**Finding a crystal with a wanted formation energy among crystals that contain scandium**

In this example, the question is which of 11 crystals that contain scandium has a formation energy of -0.764 eV/atom, within 0.080 eV/atom. We calculate the formation energy for one candidate at a time, using PBE in VASP 6.6.1.

Since the mean nearest-neighbour distance of each candidate was calculated earlier, we can list it right away:

| candidate | mean nearest-neighbour distance (Å) |
|---|---|
| YScN2 (C2) | 2.2981 |
| NaLiSc4Au2O8 (P-1) | 2.0318 |
| LuScIn2O6 (P-3m1) | 2.1423 |
| Sc2AlGaIn2N6 (Pmm2) | 2.1631 |
| ScRu (CsCl type) | 2.7827 |
| YSc2BiO6 (P-6m2) | 2.1341 |
| YScAl2In2N6 (C2) | 2.1503 |
| La3ScSi4Ge4 (C222) | 2.6518 |
| LaSc3Co4Te4 (P-43m) | 2.6597 |
| ScRu3C (Pm-3m) | 2.2069 |
| CuScO2 (P4/mmm) | 2.0534 |

Earlier results for crystals that contain scandium show that those with a larger mean nearest-neighbour distance mostly have a higher formation energy. We can use this to guide the choice.

As a first try, ScRu gives -0.506 eV/atom. The value lies above the target. A crystal with a smaller mean nearest-neighbour distance is therefore next: LaSc3Co4Te4, whose mean nearest-neighbour distance is 2.6597 Å. It gives -0.716 eV/atom. This is the crystal we were looking for, so the search is finished.